**How to screen crystals that contain aluminium for a target heat capacity at 300 K**

This search goes through 8 crystals that contain aluminium to find one with a heat capacity at 300 K of 23.3 J/(K·mol of atoms), within 0.3 J/(K·mol of atoms). The heat capacity at 300 K is calculated with PET-OMAD-S in UPET, one candidate at a time.

Before we start, let's look at the mean nearest-neighbour distance of each candidate, as found in earlier calculations.

| candidate | structure | mean nearest-neighbour distance (Å) |
|---|---|---|
| Al2BSb3 | P3m1 | 2.4658 |
| AlIn2Sb3 | P3m1 | 2.7395 |
| AlB3P4 | P-43m | 2.0496 |
| InAlSb2 | P-4m2 | 2.7129 |
| Al2CuIr | P4/mmm | 2.5671 |
| NbAlO4 | C2/c | 1.8593 |
| TiTaAl6 | Cmmm | 2.6960 |
| Al2InN3 | I-4m2 | 1.9478 |

For crystals that contain aluminium, earlier results show a common pattern: when the mean nearest-neighbour distance is larger, the heat capacity at 300 K is mostly higher as well. Let's use that to pick candidates.

First on the list is NbAlO4, which gives a heat capacity at 300 K of 17.8 J/(K·mol of atoms).

Because the result is too low, we choose Al2CuIr, whose mean nearest-neighbour distance of 2.5671 Å is larger. Its result is 23.2 J/(K·mol of atoms).

This crystal matches the target, which ends the search after two runs.